The aim is to find the biaxial strain in the (0001) plane at which Ti5Al2C3 (R-3m) attains a volume per atom of 12.78 Å³ (tolerance 0.06 Å³). Calculations with PBEsol in VASP are used to answer this. Calculations are available only at the following settings: -1.5, 0, +1.5 and +3 %.

The search begins at 0 %, which gives 12.91 Å³. At this stage the result is too high. It is known that stretching a crystal usually gives it more volume. The search therefore moves to −1.5 %, where the value is 12.62 Å³. The search ends without a suitable setting. Settings −1.5 % and 0 % are adjacent and bracket the target of 12.78 Å³, but both results fall outside the tolerance. Of the two, 0 % comes closest, at 12.91 Å³. A straight line between them would meet the target near −0.7 %.